**Finding the strain along [100] under uniaxial stress that gives CdSn5O6 (Cm) a chosen transverse strain**

The question is which strain along [100] under uniaxial stress brings the transverse strain of CdSn5O6 (Cm) to −0.216 %, within 0.020 %. Calculations with PBE+D3(BJ) in VASP answer it. Runs are possible only at -1.5, -0.75, +0.75 and +1.5 %.

The search starts at −0.75 %. The result is 0.109 %.

The value so far is too high. It is known that a crystal that is stretched in one direction usually shrinks across it. This points to +1.5 %. The run there gave −0.223 %.

This is within the tolerance. The search ends.

An interpolation between the runs places an exact −0.216 % at about +1.453 %.